At what share of Si replaced by Ge does WSi2 (I4/mmm) have a transverse speed of sound of 3.97 km/s, within 0.05 km/s? Calculations with r2SCAN in the unnamed plane-wave code answer this. Calculations are available only at the following settings: 0, 25, 50, 75 and 100 %.

At 25 %, the starting point, the result is 4.31 km/s. This is too high. A single run does not show which way to go, so a second run is made at 0 %. It gives 4.59 km/s. Drawing a straight line through the two latest results puts the target near 55 %. At 50 %, the nearest setting, the result is 4.06 km/s. A further step in the same direction, to 100 %, returns 3.59 km/s. The target now lies between the results at 50 % and 100 %, so the next run is at 75 %, between them. It gives 3.82 km/s. No setting meets the target. Neighbouring settings 50 % and 75 % give results on either side of 3.97 km/s, both outside the tolerance. Of the two, 50 % comes closest with 4.06 km/s, and a linear interpolation places the target at about 59 %.